We look for the pressure that brings the lattice parameter a of LiHf2SbO6 (I-42m) to 5.6283 Å. A deviation of 0.0050 Å is allowed. The method is SevenNet-0, in SevenNet. The choice of setting is limited to 0, 2, 4 and 8 GPa.

At 4 GPa, the first run gives 5.5987 Å. So far the value is too low. Since pressure usually shortens the lattice parameters, we move to 0 GPa. The result is 5.6543 Å. Draw a straight line through the last two results. It meets the target near 1.9 GPa. So the next run is at 2 GPa, which gives 5.6258 Å. This is within the tolerance of the target value. We stop here after three runs.